Which of the crystals that contain oxygen has the effective hole mass we want?

There are 10 crystals that contain oxygen to choose from, and the target is an effective hole mass of 1.01 mₑ, within 0.02 mₑ. Each candidate gets its own LDA+U calculation in VASP 6.6.1. The structures themselves come from an earlier relaxation with r2SCAN. Each candidate's band gap has been calculated before, and the values are listed below.

```
candidate	structure	band gap (eV)
HfTiO4	R-3m	2.153
Mg2TiGeO6	C2/m	2.537
MgZn2CdO4	R3m	0.672
HfSnO4	R-3m	2.348
HfSiO4	R-3m	1.568
MgZnO2	R-3m	2.755
HfTiPb2O6	P4/mmm	1.970
HfGeO4	C2/m	3.544
SrMgO2	Cmcm	3.532
ZrHfO4	R-3m	3.338
```

Guided by earlier results for crystals that contain oxygen, the search relies on the finding that those with a larger band gap mostly show a larger effective hole mass.

The first candidate is HfGeO4, and its effective hole mass comes out as 2.24 mₑ.

Since the value is above the target, HfSiO4 follows, its band gap of 1.568 eV being smaller. It returns 0.93 mₑ.

A linear estimate aims at a band gap of about 1.689 eV, and HfTiPb2O6, at 1.970 eV, is the nearest candidate remaining. It gives 0.43 mₑ.

The rule of thumb fails for HfTiPb2O6, whose result moves away from the target. Something besides band gap matters, so more candidates follow. To bring the value up, a crystal with a larger band gap is chosen: MgZnO2, at 2.755 eV. It gives 1.20 mₑ.

The last two points suggest, along a straight line, a band gap near 2.561 eV. Among those left, Mg2TiGeO6 is closest at 2.537 eV, and its result is 1.00 mₑ.

That matches the target of 1.01 mₑ, so this crystal is the one sought.